The target is a Young's modulus of 91 GPa for CdO (zinc blende), within 3 GPa, and the setting to be found is the share of Cd replaced by Zn. All runs use PBE in VASP. Only the settings 0, 25, 50, 75 and 100 % can be used for the calculations.

At 50 %, the first calculation gives 75 GPa. The result is too low. To see which way to move, a second run is made at 75 %, giving 90 GPa. This is within the tolerance, so the search ends here after two runs.